What pressure brings the band gap of GaP (R-3m) to 1.275 eV? We accept anything within 0.008 eV and find it with HSE06@PBE calculations in GPAW. We took the structures as relaxed with LDA and did not relax them again. Keep in mind that runs are possible only at 0, 4, 8 and 12 GPa, and at no other setting.

Starting at 0 GPa, we get 1.429 eV. Since the first run sat at one end of the range and its value was already too high, there is only one direction left to go. So we move to 4 GPa, which gives 1.376 eV. From the last two runs, a linear estimate says about 11.6 GPa. We go to 12 GPa, as close as we can get, and the result is 1.277 eV. Close enough, so no further runs are needed.